The question was which of 9 crystals of three elements had an effective hole mass of 5.2 mₑ, within 0.2 mₑ. We calculated the effective hole mass one candidate at a time, with PBE+U in VASP 6.6.1. The structures we used had already been relaxed with PBEsol, a different method from the one used here. The table below gave the band gap for every candidate, taken from earlier calculations.

```
candidate       band gap (eV)
CdZnS2 (P3m1)            1.49
Ca3ZnF8 (Cmmm)           6.31
W3MoSe12 (P4)            0.37
W3MoS12 (P4)             0.90
CrBiO3 (R32)             1.23
GaFe3O6 (R3)             2.03
HfZnO3 (R32)             3.76
Zn3CdO4 (Amm2)           0.87
MgCoF4 (Cmmm)            3.88
```

The choice was guided by earlier results for crystals of three elements, where those with a larger band gap mostly also had a larger effective hole mass. First up was Zn3CdO4. Its effective hole mass was 0.6 mₑ. To bring the value up, the next pick had a larger band gap. It was Ca3ZnF8, whose band gap was 6.31 eV, and the result was 5.2 mₑ. So this crystal was the one, and the search ended.